Choosing the pressure that gives WMoTe3Se (P3m1) a target volume per atom

The task: find the pressure at which WMoTe3Se (P3m1) has a volume per atom of 22.029 Å³, give or take 0.060 Å³. Each trial is an LDA calculation run in Quantum ESPRESSO 7.5. The available settings are limited to 0, 1, 2 and 3 GPa.

We start at 0 GPa. The result is 22.861 Å³. The value so far is too high. Since pressure lowers the volume per atom, the next setting should be 2 GPa. It gives 22.042 Å³. That is within the tolerance of the target, so no further runs are needed.